Here the task is to find, among 9 films that contain aluminium, a crystal whose ionisation energy is 5.04 eV, with a tolerance of 0.04 eV. Each candidate is calculated separately with vdW-DF-C09, running SIESTA. For the structures I relied on a prior relaxation with PBE, a separate method from the one behind these numbers. The table below lists the band gap of every candidate, taken from earlier calculations.

| candidate | crystal structure | film | band gap (eV) |
|---|---|---|---|
| AlGa2As3(100) | Imm2 | 10.2 Å | 0.9 |
| AlInSbAs(11-20) | P3m1 | 6.6 Å | 0.8 |
| AlFeF5(100) | Immm | 3.6 Å | 0.3 |
| Al2Ga3As5(11-20) | R3m | 8.1 Å | 1.1 |
| AlAs(110) | zinc blende | 12.2 Å | 1.1 |
| Al2AsP(11-20) | P3m1 | 11.9 Å | 1.6 |
| Al3AsP2(100) | I-4m2 | 7.9 Å | 1.2 |
| AlWN2(11-20) | P3m1 | 6.0 Å | 0.3 |
| Sc3Al2N5(100) | C2/m | 13.9 Å | 0.9 |

For films that contain aluminium, I know from earlier results that the ionisation energy mostly rises with the band gap. Where I need a higher ionisation energy, I pick a candidate whose band gap is larger. The first candidate is AlAs(110). It gives 5.29 eV. Too high, then. I move to AlGa2As3(100), whose band gap is smaller at 0.9 eV, and get 5.04 eV. This is close enough to the target of 5.04 eV, so I stop here with this crystal after two runs.